We wish to know the biaxial strain in the (100) plane at which the in-plane stress of Cd3Hg2Te5 (R3m) comes to -1.1 GPa, give or take 0.1 GPa. Calculations with PBE, carried out in CP2K 2026.2, will settle the question. Only the settings -2, -1, +1 and +2 % can be computed. Intermediate values are not available.

A first calculation at -1 % yields -0.6 GPa. Our value is too high at this stage. Since more stretching needs more tensile stress, the next setting to try is -2 %, and it gives -1.2 GPa. We are within the tolerance, so the search is complete.